Take BaSrZrSnO6 (F-43m). We change its biaxial strain in the (001) plane until the band gap is 4.444 eV, within 0.030 eV. The calculations are PBEsol, done in VASP. Nothing between the listed points is computed. The available settings are -1.2, 0, +1.2 and +2.4 %.

We start at 0 %. The result is 4.275 eV. That is too low. One run does not tell us which way to go, so we try +1.2 %. It gives 4.079 eV. Draw a straight line through the last two runs. It hits the target at about -1.0 %. The nearest setting we can use is -1.2 %, and it gives 4.447 eV. That is close enough to the target. The search took three runs.